Searching films with (10-10) faces for a wanted electron affinity

Which of these 9 films with (10-10) faces has an electron affinity of 3.840 eV, within 0.080 eV? We calculate the electron affinity for one candidate at a time, using r2SCAN+D3(BJ) in the unnamed code.

The table below lists the mean nearest-neighbour distance for each candidate, taken from earlier calculations.

| candidate | crystal structure | film | mean nearest-neighbour distance (Å) |
|---|---|---|---|
| Si5Se2O8(10-10) | – | 7 Å, Se at the surface | 1.735 |
| In6SbAs2P3(10-10) | P31m | 13.0 Å | 2.568 |
| AlCuO2(10-10) | P6_3/mmc | 4.9 Å | 1.830 |
| Si5S2O8(10-10) | – | 7 Å, S at the surface | 1.677 |
| CdCN2(10-10) | R-3m | 6.1 Å | 1.450 |
| Li2SnF6(10-10) | P-31m | 17.5 Å | 1.957 |
| ScInN2(10-10) | R-3m | 3.8 Å | 2.125 |
| SiO2(10-10) | – | 7 Å, O at the surface | 1.556 |
| Mg2SnS3(10-10) | P-3m1 | 13.1 Å | 2.490 |

Earlier results tell us something useful about films with (10-10) faces: when the mean nearest-neighbour distance is larger, the electron affinity is mostly smaller. This guides which candidate we pick. The first candidate is SiO2(10-10), which gives 4.873 eV. The value is above the target. We move to a larger mean nearest-neighbour distance and pick ScInN2(10-10), with 2.125 Å, which gives 3.806 eV. This crystal matches the target of 3.840 eV, so we are done after two runs.